## Adjusting thickness of a film with (10-10) faces to reach a target band gap for InN (wurtzite)

At which thickness of a film with (10-10) faces does the band gap of InN (wurtzite) reach 0.76 eV, within 0.03 eV? I answer this with LDA calculations in SIESTA 5.4.2. For the structures, I used the result of a relaxation with r2SCAN done before these runs. Runs are possible at 6.1, 9.2, 12.3 and 15.3 Å, and at no settings outside this list.

The run at 12.3 Å comes first and gives 0.31 eV.

The value is below the target. With a single run I cannot tell which direction raises it, so I try 9.2 Å next and get 0.45 eV.

The change helped but not enough. Going on to 6.1 Å, I get 0.78 eV.

The value is within the tolerance, which completes the search in three runs.